**Selection among crystals of two elements of a crystal with a prescribed density**

A density of 5.1 g/cm³, within 0.2 g/cm³, is to be found among 11 crystals of two elements. Calculations with PBE in VASP 6.6.1 are carried out for one candidate at a time.

The candidates are listed below together with their mean atomic mass, which is already known.

```
candidate           mean atomic mass (u)
NbCo (CsCl type)                      76
Ge5C3 (P-43m)                         50
CoRh (P3m1)                           81
AlRu3 (Immm)                          83
Na7W (Pm-3)                           43
TiW5 (Cmmm)                          161
Ag3Ge (Cu3Au type)                    99
MoP (I4_1md)                          63
ScTe (rock salt)                      86
ZrC (zinc blende)                     52
Nb3Ag (Cu3Au type)                    97
```

The selection makes use of the observation, from earlier results for crystals of two elements, that a higher mean atomic mass is mostly accompanied by a higher density.

The search begins with NbCo, and its density is found to be 8.6 g/cm³. This result is too high, so a crystal with a lower mean atomic mass is taken next: Na7W, with a mean atomic mass of 43 u. It gives 2.5 g/cm³. A straight line through the last two points meets the target at a mean atomic mass of about 57 u. The candidate nearest to this among those left is ZrC (52 u), which gives 5.2 g/cm³. The result lies within the tolerance of the target, so this is the crystal that was looked for, and the search is concluded after three runs.